## Screening crystals that contain germanium for a set band gap

This search runs through 15 crystals that contain germanium, one LDA calculation in SIESTA 5.4.2 at a time, until a band gap of 2.69 eV, within 0.10 eV, turns up. Before these calculations, r2SCAN relaxes the crystal structures. For each candidate, the table lists the mean atomic mass, which is known beforehand.

```
candidate	structure	mean atomic mass (u)
TiTa2Si3Ge3	C2	79.1
Si3Ge11	Cm	63.1
Hf2SiGe3	C2	100.5
Zr3GeO8	Pmmm	39.5
Pd3Pt2Si3Ge2	P3m1	93.9
K2GePbO4	C2	52.8
Ti4NiPt3Ge4	R3m	93.8
Ti3GeO8	P312	28.7
Si4GeSn3	R3	67.6
Ta2SiGe3	C2	101.3
Zr2SiGe3	C2	71.4
Ti2SiGe3	C2	57.0
Ge3N4	P6_3/m	39.1
HfGeO4	I4_1/a	52.5
SiGeSn2O8	Pmmn	38.8
```

Earlier results for crystals that contain germanium show that those with a higher mean atomic mass mostly have a smaller band gap. This trend guides the choice of candidates. First up is Ta2SiGe3, yielding 0.00 eV. Too low. We turn to K2GePbO4, whose mean atomic mass is lower at 52.8 u, and obtain 2.76 eV. With that, the search finds its crystal and ends.